We seek the biaxial strain in the (0001) plane at which the minimum direct gap of WMoSe4 (P-6m2) reaches 1.131 eV within 0.020 eV, using calculations with r2SCAN+rVV10 in VASP 6.6.1. Calculations are available only at 0, +1.2, +2.4 and +3.6 %.

The first run, at 0 %, gives 1.375 eV. The first run used an extreme setting and gave a value above the target, so only settings on one side remain. The next is +2.4 %, which gives 1.145 eV. This is within tolerance of the target, and the search ends.